The question is this. At what biaxial strain in the (010) plane does the minimum direct gap of ScAlIn2O6 (Cm) reach 2.46 eV, within 0.02 eV? We answer it with LDA calculations in the unnamed code. Bear in mind that the runs are limited to -2, -1, 0, +1 and +2 %.

Run one, at 0 %, returns 2.55 eV. The value is above the target. To find out which way to move, we add a run at -1 %. This gives 2.62 eV. A linear estimate from the last two points puts the target near +1.3 %. We run at +1 %, the closest setting on offer, and get 2.47 eV. This meets the target of 2.46 eV. We stop here.